Calculations with PBE in VASP 6.6.1 determine which biaxial strain in the (0001) plane brings the minimum direct gap of ScInPN (P3m1) to 1.294 eV, within 0.020 eV. Runs are possible only at the following settings: 0, +0.75, +1.5 and +2.25 %.

The search starts at +0.75 %, which gives 1.117 eV. This is below the target. One run does not show which direction raises the value, so a second run is made at 0 %. It gives 0.996 eV. The last two runs define a straight line that meets the target at about +1.85 %. At +1.5 %, the nearest setting available, the result is 1.237 eV. The direction was right, the step too short. A run at +2.25 % gives 1.354 eV. Neither +1.5 % nor +2.25 % reaches the tolerance, although the target of 1.294 eV lies between their results and the two settings are neighbours. The search therefore ends without a match. Closest: +1.5 %, with 1.237 eV. By linear interpolation, the target would be reached at about +1.87 %.